# Matching a wanted volume per atom among crystals of three elements

My aim was a crystal with a volume per atom of 9.747 Å³, within 0.800 Å³, chosen from 14 crystals of three elements. I calculated each candidate's volume per atom in turn with RPBE in SIESTA.

The mean atomic mass is already known for all candidates, as listed here:

| candidate | mean atomic mass (u) |
|---|---|
| GaAlSb2 (P-4m2) | 85 |
| Mg3In3Ge2 (Pm) | 70 |
| TaNbO4 (P2_1/c) | 56 |
| Mg3ZnO4 (C2/c) | 25 |
| TaIrO4 (P2_1/c) | 73 |
| TiNbO4 (Cmmm) | 34 |
| NbGe2Sn (P-4m2) | 89 |
| GeSnC2 (R3m) | 54 |
| CuAuSn8 (C222) | 121 |
| ZrNbSi2 (Pmmm) | 60 |
| Ga3SbAs2 (P3m1) | 80 |
| ScNbO4 (P2/c) | 34 |
| TiMoN2 (P4/mmm) | 43 |
| In2PN (P3m1) | 69 |

Earlier results offer a useful hint for crystals of three elements. Those with a higher mean atomic mass mostly also have a larger volume per atom, so I chose with that in mind.

1. I began with TaIrO4 and got 11.794 Å³.
2. Since the value is too high, I chose In2PN, with a mean atomic mass of 69 u, which is lower. The result is 21.986 Å³.
3. Against the rule of thumb, the result for In2PN drifted away from the target. The mean atomic mass alone does not decide, and I went on. Since the value is too high, I chose Mg3ZnO4, with a mean atomic mass of 25 u, which is lower. The result is 10.172 Å³.

So this is the crystal the search was meant to find.